**Which of the crystals that contain mercury has the effective hole mass we are after?**

We have 11 crystals that contain mercury and want one whose effective hole mass is 0.181 mₑ, give or take 0.020 mₑ. The effective hole mass is calculated with the unnamed code at the PBEsol level, one crystal at a time. Before we begin, it helps to look at the minimum direct gap of each candidate, known from earlier calculations.

| candidate | structure | minimum direct gap (eV) |
|---|---|---|
| Mg2Zn2HgSe5 | I-4m2 | 0.89 |
| Mg2CdHgTe4 | P3m1 | 0.57 |
| ZnCd2HgS4 | Cm | 0.34 |
| MgZn2Hg2Te5 | I-4m2 | 0.34 |
| ZnHgPb2S4 | Cm | 0.86 |
| Zn3HgSeS3 | R3m | 0.98 |
| ZnCd3HgS5 | Cm | 0.71 |
| Zn2CdHgS4 | R3m | 0.60 |
| Mg2Cd2HgTe5 | R3m | 0.52 |
| Zn3HgTe4 | P6_3mc | 0.66 |
| Cd4HgTe5 | Imm2 | 0.32 |

We can use earlier results for crystals that contain mercury here: those with a larger minimum direct gap mostly have a larger effective hole mass, so this guides the choice.

We start with Zn2CdHgS4, whose effective hole mass comes out as 0.291 mₑ. Too high. Following the rule of thumb, we move to a smaller minimum direct gap and try Mg2CdHgTe4 (0.57 eV), which gives 0.168 mₑ. That is close enough to the target of 0.181 mₑ, so the search ends with this crystal.